Here is the question. Which of these 11 crystals that contain tantalum has a minimum direct gap of 4.7 eV, within 0.1 eV? We calculate the minimum direct gap one candidate at a time, with r2SCAN+D3(BJ)-ATM in the unnamed plane-wave code.

Here is the formation energy of each candidate. We know these from earlier calculations.

```json
[
  {"candidate": "Ba2TaAlO6 (P4/mmm)", "formation energy (eV/atom)": -3.2880},
  {"candidate": "LaTaSi2O8 (I-4m2)", "formation energy (eV/atom)": -3.1080},
  {"candidate": "LiTaO3 (R3c)", "formation energy (eV/atom)": -2.9697},
  {"candidate": "TaNO (P2_1/c)", "formation energy (eV/atom)": -2.2084},
  {"candidate": "TaIrO4 (P2_1/c)", "formation energy (eV/atom)": -1.9607},
  {"candidate": "K3Ta2NbO9 (P4/mmm)", "formation energy (eV/atom)": -2.9082},
  {"candidate": "Sc2TaNbO8 (Cmmm)", "formation energy (eV/atom)": -3.3931},
  {"candidate": "RbTaO3 (cubic perovskite)", "formation energy (eV/atom)": -2.8689},
  {"candidate": "LaTaO4 (P2/c)", "formation energy (eV/atom)": -3.5426},
  {"candidate": "LiTaS3 (R3c)", "formation energy (eV/atom)": -1.2240},
  {"candidate": "Ba2TaBiO6 (C2/m)", "formation energy (eV/atom)": -2.8085}
]
```

Among crystals that contain tantalum, earlier results link the two properties. A higher formation energy mostly comes with a smaller minimum direct gap. That guides the next choice.

1. We start with Sc2TaNbO8. The result is 2.8 eV.
2. That is too low. So we want a crystal whose formation energy is lower. We take LaTaO4, with a formation energy of -3.5426 eV/atom. It gives 4.7 eV.

This meets 4.7 eV within the tolerance. So the search has found its crystal.